Using SIESTA with vdW-DF-cx, the search determines the biaxial strain in the (0001) plane at which the density of Sb (R-3m) equals 6.52 g/cm³, within a tolerance of 0.01 g/cm³. No runs can be made between the listed settings, which are -2, -1, 0, +1 and +2 %.

At −2 %, the starting point, the result is 6.60 g/cm³. It is known that stretching a crystal usually lowers its density. With the value so far too high, the workflow continues on the side this indicates and calculates −1 %, which yields 6.55 g/cm³. A linear estimate based on the last two runs gives about −0.4 %, and the run at the nearest available setting, 0 %, results in 6.50 g/cm³. Between −1 % and 0 %, two neighbouring settings, the result crosses the target of 6.52 g/cm³, although neither run lands within the tolerance. The workflow reports 0 % as the closest, with 6.50 g/cm³, and notes that interpolating linearly between the two results gives about −0.4 %.